Candidates come from a set of 14 crystals that contain aluminium, and LDA calculations in SIESTA 5.4.2 give the volume per atom of each in turn until one reaches 30.5 Å³, within 0.8 Å³.

The mean atomic mass of each candidate is already known and appears in the table below.

| candidate | mean atomic mass (u) |
|---|---|
| AlTe (R-3m) | 77.3 |
| Zr2AlSi2 (Immm) | 53.1 |
| AlN (P4_2/mnm) | 20.5 |
| AlBSbAs (Cm) | 58.6 |
| Al6CoCu4Ir (P2/m) | 55.6 |
| LiAl (Fd-3m) | 17.0 |
| AlGa6InAs8 (Pm) | 72.5 |
| Al4Se3S3 (P2/m) | 44.1 |
| AlGaIn3P5 (R3m) | 59.6 |
| AlCuSb4Te8 (C2/m) | 114.2 |
| TiAl (P-3m1) | 37.4 |
| ScAlIn2N4 (R3m) | 44.7 |
| InAlSb2 (P-4m2) | 96.3 |
| HfAl3 (I4/mmm) | 64.9 |

Earlier results for crystals that contain aluminium show that those with a higher mean atomic mass mostly have a larger volume per atom. This guides the choice of the next candidate.

A calculation on LiAl opens the search and returns 15.3 Å³. Too low, so we turn to AlTe, whose mean atomic mass of 77.3 u is higher. It gives 30.1 Å³. This crystal matches the target of 30.5 Å³, so no further candidate is needed.